For Si11Ge5 (Pm), the aim is to find the biaxial strain in the (001) plane at which the strain normal to the plane comes to 0.37 % within 0.04 %. Calculations with PBE, carried out in CP2K, settle the matter. Runs are possible at no settings other than -1, -0.5, +0.5 and +1 %, so the question can be answered only to within the spacing of this set.

We begin at -0.5 %, where the calculation gives 0.18 %. It is known that a crystal that is stretched in a plane usually gets thinner across it. With the current value too low, this fixes the side on which the search must continue, and the run with -1 % returned 0.38 %. That is close enough to 0.37 %, so no further run is needed. Interpolating between the runs, one would reach exactly 0.37 % at about -0.975 %.